The question here is which of 13 crystals that contain cadmium reaches an effective electron mass of 0.246 mₑ, within 0.010 mₑ. Candidates are calculated one after the other with GLLB-SC, using GPAW. Structural relaxation was done beforehand with PBEsol, and the values here were calculated on those structures.

Listed below is the band gap for each candidate, known from calculations carried out earlier.

```json
[
  {"candidate": "Zn2Cd4Te5Se", "structure": "Pmm2", "band gap (eV)": 1.41},
  {"candidate": "Mg3CdTe2SeS", "structure": "Pmm2", "band gap (eV)": 3.09},
  {"candidate": "AlInCdTe4", "structure": "I-4", "band gap (eV)": 2.02},
  {"candidate": "Zn3CdTe4", "structure": "Cm", "band gap (eV)": 1.75},
  {"candidate": "ZnCd3Se3S", "structure": "Cm", "band gap (eV)": 1.58},
  {"candidate": "Mg5Cd3S8", "structure": "P-4", "band gap (eV)": 4.54},
  {"candidate": "Cd2HgF6", "structure": "Immm", "band gap (eV)": 4.64},
  {"candidate": "MgCdGe2P4", "structure": "I-4", "band gap (eV)": 2.35},
  {"candidate": "ZnBeCd4Te4Se2", "structure": "P3m1", "band gap (eV)": 1.04},
  {"candidate": "Cd3Te2S", "structure": "Imm2", "band gap (eV)": 1.32},
  {"candidate": "CdHgS2", "structure": "P-4m2", "band gap (eV)": 1.11},
  {"candidate": "Mg3Zn2CdTe6", "structure": "Cm", "band gap (eV)": 2.35},
  {"candidate": "Cd6Te3Se2S", "structure": "P3m1", "band gap (eV)": 0.80}
]
```

For crystals that contain cadmium, the band gap and the effective electron mass have mostly risen together in earlier results. Those with a larger band gap tend to have a larger effective electron mass, and this guides the choice. CdHgS2 is calculated first, with a result of 0.095 mₑ. To bring the result up, the search picks a crystal with a larger band gap: MgCdGe2P4 (2.35 eV). It gives 0.252 mₑ. The search stops here, since this crystal is the one that was looked for.